Lattice parameter a of Pt3Sn (Cu3Au type) as a function of pressure

The lattice parameter a of Pt3Sn (Cu3Au type) was to be brought to 4.0144 Å, within 0.0020 Å, by choice of the pressure. The runs used r2SCAN in the unnamed code. Runs were possible only at the following settings: 0, 2, 4 and 8 GPa.

At 8 GPa, the first run gave 3.9813 Å. So far the value had been too low. It is known that pressure usually shortens the lattice parameters. On that basis 4 GPa was chosen next, and it gave 4.0023 Å. The last two runs, joined by a straight line, met the target near 1.7 GPa. The next run used 2 GPa, as near as was available, and gave 4.0136 Å. The result fell within the tolerance, and no further runs were needed.